### Finding the biaxial strain in the (001) plane at which Si7Sn5 (Cm) reaches a target mean nearest-neighbour distance

At what biaxial strain in the (001) plane does Si7Sn5 (Cm) reach a mean nearest-neighbour distance of 2.502 Å, within 0.001 Å? Calculations with r2SCAN in the unnamed plane-wave code can answer that, as follows. Of all the settings one might want, only -1, 0, +1 and +2 % can actually be computed.

At 0 % the result is 2.483 Å.

The value so far is too low. Since stretching a crystal usually moves its atoms apart, the next setting to try is +2 %, which gives 2.502 Å. That is within tolerance of the target, so the search stops here.